The target was a density of 6.17 g/cm³, within 0.50 g/cm³. The candidates were 13 crystals of space group P-6m2. I calculated one at a time, with PBEsol in the unnamed plane-wave code.

The table lists the mean atomic mass of each candidate. These values were known beforehand.

```
candidate  mean atomic mass (u)
WC                        97.93
Cd3Ge2                    96.50
TiSi                      37.98
TaN                       97.48
Ni7Ge4                    63.76
KCdCO3F                   32.93
Na                        22.99
Ti2InB2                   46.43
VN                        32.47
Pt                       195.08
Ca3Ge2                    53.10
Co3Sn2                    82.84
TiSi2                     34.68
```

For crystals of space group P-6m2, earlier results show a clear trend. A higher mean atomic mass usually means a higher density. So I picked candidates with that in mind.

I started with WC, which gave 15.81 g/cm³.

The result was above the target. So I went to a lower mean atomic mass and chose Na (22.99 u). That gave 1.05 g/cm³.

The last two results, on a straight line, call for a mean atomic mass near 48.99 u. Among the remaining crystals, Ti2InB2 is closest with 46.43 u. Its result was 6.09 g/cm³.

That matches 6.17 g/cm³ within the tolerance. This is the one. It took three runs.